Picking one of the crystals of space group P-43m by its density

Here the question is which crystal among 12 crystals of space group P-43m reaches a density of 3.09 g/cm³, within 0.20 g/cm³. We calculate the density candidate by candidate with PBEsol in GPAW 26.7.0. The following table shows the known mean atomic mass of all candidates.

```json
[
  {"candidate": "In4As3P", "mean atomic mass (u)": 89.4},
  {"candidate": "Ca4GeBr4", "mean atomic mass (u)": 61.4},
  {"candidate": "NbCu3O4", "mean atomic mass (u)": 43.4},
  {"candidate": "Al4SbP3", "mean atomic mass (u)": 40.3},
  {"candidate": "Nb2Cd3Sb4", "mean atomic mass (u)": 112.2},
  {"candidate": "Cs4SnS4", "mean atomic mass (u)": 86.5},
  {"candidate": "Zr3Ge4Sn", "mean atomic mass (u)": 85.4},
  {"candidate": "Mg3ZnTe4", "mean atomic mass (u)": 81.1},
  {"candidate": "Al5Ga3Au4", "mean atomic mass (u)": 94.3},
  {"candidate": "Sn3C5", "mean atomic mass (u)": 52.0},
  {"candidate": "Al4As3P", "mean atomic mass (u)": 45.5},
  {"candidate": "Ga4As3P", "mean atomic mass (u)": 66.8}
]
```

The choice of candidates is guided by earlier results for crystals of space group P-43m, in which a higher mean atomic mass mostly comes with a higher density. The calculation for In4As3P, our first candidate, yields 5.43 g/cm³. Because the value is above the target, we look for a lower mean atomic mass and take Ca4GeBr4 (61.4 u). Its result is 2.95 g/cm³. This is the crystal we wanted, found after two runs.